The aim is to find, among 12 crystals that contain antimony, a crystal whose effective electron mass is 0.287 mₑ within 0.040 mₑ. We use r2SCAN in VASP and calculate one candidate at a time. Structure relaxation had been done separately, with PBE.

From earlier calculations, the candidates have the following band gaps.

```
candidate      structure  band gap (eV)
Ta3SbO10            Amm2          3.424
K8Ag2Au2BiSb3         Cm          1.315
Al6Sb2As3P          P3m1          0.793
TaSbO5                Pm          1.546
Na3Li3Sb2           P3m1          1.327
Nb2MnCoSb2           R3m          0.439
Al4SbAsP2           Pmm2          0.857
NaSbO2              C2/c          1.800
Ti2AgSbO6             R3          2.517
AuSbS2              C2/c          1.565
Al2Ga2SbAs3           Pm          0.602
Al3SbAs2            Imm2          1.412
```

The choice is guided by a trend seen in earlier results for crystals that contain antimony: a larger band gap mostly means a larger effective electron mass.

First we calculate Ta3SbO10 and obtain 1.108 mₑ. Too high, so we pick a smaller band gap. For AuSbS2, with 1.565 eV, we get 0.537 mₑ. From the last two results, a linear estimate suggests a band gap of about 0.751 eV. We take Al6Sb2As3P, the nearest remaining crystal at 0.793 eV, and get 0.166 mₑ. A straight line through the last two results puts the target at a band gap of about 1.045 eV. Of the crystals left, Al4SbAsP2 comes nearest, at 0.857 eV, and gives 0.278 mₑ. So this is the crystal that matches the target of 0.287 mₑ, and the search ends.